This section looks for the biaxial strain in the (010) plane that brings the band gap of BN (Fmm2) to 4.98 eV within 0.02 eV. Each run is a G0W0@PBE calculation in VASP 6.6.1. We did not relax the structures with the same method. They had already been relaxed with rev-vdW-DF2. You can pick from -2.4, -1.2, 0, +1.2 and +2.4 %, and no other settings are possible for the runs.

Starting at 0 %, we obtain 4.92 eV. Since the value is too low and one run gives no direction, we try -2.4 % next, which gives 5.11 eV. The linear estimate from the last two runs is about -0.8 %. At -1.2 %, the nearest available setting, we get 5.02 eV. Here the search runs out of settings. 4.98 eV lies between what -1.2 % and 0 % give, but both results are outside the tolerance. The nearer one comes from -1.2 %, with 5.02 eV. A straight line between the two results suggests about -0.7 % as the setting that would reach the target.